# Adjusting the pressure to reach a wanted density in Co8Si3Ge5 (R3)

The density of Co8Si3Ge5 (R3) depends on the pressure. We look for the pressure at which it equals 8.409 g/cm³, within 0.020 g/cm³. All runs use PBE in VASP. The calculations are limited to the settings 0, 3, 6 and 9 GPa.

We begin at 3 GPa. The result is 8.180 g/cm³.

The value so far is too low. We know that pressure raises the density. This tells us which side to search. The next setting is 9 GPa, and it gives 8.417 g/cm³. The result agrees with the target 8.409 g/cm³ within the tolerance. We stop after two runs.